## Exercise: the density of Ag3W4 (Fmm2) as a function of the strain along [001] under uniaxial stress

Suppose we need Ag3W4 (Fmm2) with a density of 15.567 g/cm³, within 0.020 g/cm³. Which strain along [001] under uniaxial stress achieves this? Calculations with r2SCAN in the unnamed plane-wave code will tell. Calculations are available only at the following settings: -4.5, -3, -1.5 and 0 %.

The first run, at −1.5 %, gives 15.456 g/cm³. Recall that stretching a crystal usually lowers its density. The value so far being too low, the next run takes −3 %, and the result is 15.572 g/cm³. This is within the tolerance, so the search ends.